The task is to find a crystal with a band gap of 5.197 eV, within 0.100 eV, among 11 crystals of four elements. Each candidate is calculated separately with SCAN in GPAW. Before these calculations, the structures were relaxed with PBEsol. The mean atomic mass of every candidate is already known. The table lists it.

```
candidate          mean atomic mass (u)
K2MgH2F2 (I4/mmm)                 20.36
CoNiSiGe (Pmc2_1)                 54.59
YScAl2N4 (Pmm2)                   30.48
CdPbTeSe (R3m)                   131.55
MgTi2GeO6 (R3)                    28.87
AlGaAsN (P3m1)                    46.41
AlGaW4C2 (P-6m2)                 107.01
Ga2SbAsP2 (Imm2)                  66.35
Sr2HfTiO6 (P4mm)                  49.76
Al2GaIn2Sb5 (C2)                  96.21
Ba2HfTiO6 (P4mm)                  59.70
```

Among crystals of four elements, a higher mean atomic mass has in earlier results mostly gone together with a smaller band gap. The search draws on this tendency. The first candidate is MgTi2GeO6. Its band gap comes out as 1.806 eV. This is too low, so a crystal with a lower mean atomic mass comes next. It is K2MgH2F2, with a mean atomic mass of 20.36 u, and it gives 5.223 eV. This value is close enough to the target of 5.197 eV. The search among the crystals ends here.